**NiPtGe2 (P2_1/m): in-plane stress against biaxial strain in the (001) plane**

For NiPtGe2 (P2_1/m), the in-plane stress depends on the biaxial strain in the (001) plane. This search finds the biaxial strain in the (001) plane that gives an in-plane stress of 1.0 GPa, within 0.2 GPa. The calculations are done with PET-OMat-S in UPET. Only the settings -1, -0.5, +0.5 and +1 % are available for runs.

The starting setting is +1 %. The calculated value there is 1.8 GPa.
The current value is too high. It is known that more stretching needs more tensile stress. The search therefore moves to -0.5 %, which gives -1.0 GPa.
A straight line through the last two runs reaches the target at about +0.57 %. The nearest available setting is +0.5 %. The run at +0.5 % gives 0.9 GPa.
This meets the tolerance. The workflow ends the search.